Finding the strain along [0001] under uniaxial stress at which Ga2O3 (R-3) reaches a target density

Target: a density of 5.744 g/cm³ for Ga2O3 (R-3), with a tolerance of 0.009 g/cm³. We vary the strain along [0001] under uniaxial stress and calculate each case with GFN1-xTB in tblite. The settings we can actually compute are -2.4, -1.2, 0, +1.2 and +2.4 %, and no others.

Starting from 0 %, we obtain 5.784 g/cm³.

The current value is too high, and stretching a crystal usually lowers its density. So the next run uses +2.4 %. The result is 5.697 g/cm³.

The linear estimate from the last two runs is about +1.1 %. The nearest setting we can use is +1.2 %: 5.741 g/cm³.

That is within the tolerance, so the search stops here.